The density of GaN (wurtzite) as the strain along [0001] under uniaxial stress is varied

This section finds the strain along [0001] under uniaxial stress that gives GaN (wurtzite) a density of 6.241 g/cm³, within 0.007 g/cm³. All runs used Tersoff as implemented in LAMMPS 22 Jul 2025. Only -3.6, -2.4, -1.2 and 0 % are available as settings for the runs.

At 0 %, the result is 6.109 g/cm³.

The current result is too low. Because stretching a crystal usually lowers its density, the search moved to -1.2 %, which gave 6.147 g/cm³.

A straight line through the last two runs reaches the target at about -4.2 %. The nearest available setting is -3.6 %, which gives 6.241 g/cm³.

The result is close enough to 6.241 g/cm³, so no further runs were needed.

All runs described above are collected in the following table, in order.

```json
[
  {"strain (%)": 0, "density (g/cm³)": 6.109},
  {"strain (%)": -1.2, "density (g/cm³)": 6.147},
  {"strain (%)": -3.6, "density (g/cm³)": 6.241}
]
```